The task is to pick from 14 crystals that contain oxygen the one whose minimum direct gap is 3.71 eV, to within 0.20 eV. Each candidate in turn is calculated with HSEsol, using VASP. Before these calculations, each structure was relaxed with PBEsol. The candidates and their known mean atomic mass are as follows.

\begin{tabular}{lrr}
\hline
candidate & structure & mean atomic mass (u) \\
\hline
CdTiO3 & R-3 & 41.65 \\
HfTiO4 & P2\_12\_12 & 48.39 \\
Sc2AlGaO6 & R3 & 28.26 \\
KLaTiO4 & I4mm & 41.41 \\
LaAgO2 & R-3m & 69.69 \\
LiTaO3 & Cmcm & 47.18 \\
KIO3 & R3m & 42.80 \\
Ga2O3 & R3m & 37.49 \\
Mg3ZnO4 & Cmmm & 25.29 \\
La2ScAlO6 & R-3 & 44.58 \\
Mg2ZrSiO6 & Pmm2 & 26.39 \\
SnSO & P2\_13 & 55.59 \\
YCuSO & R3m & 50.13 \\
Bi2SO2 & I4/mmm & 96.40 \\
\hline
\end{tabular}

In crystals that contain oxygen, a higher mean atomic mass tends to come with a smaller minimum direct gap. Earlier results show this, and it steers the next pick.

1. The first calculation, for Mg3ZnO4, gives a minimum direct gap of 5.21 eV.
2. That is too high. So we take a crystal with a higher mean atomic mass: KIO3, at 42.80 u. It gives 2.60 eV.
3. A linear estimate from the last two points gives a mean atomic mass of about 35.35 u. Of those left, Ga2O3 comes nearest, with 37.49 u. It gives 3.62 eV.

The target was 3.71 eV, and this crystal meets it. We stop after three runs.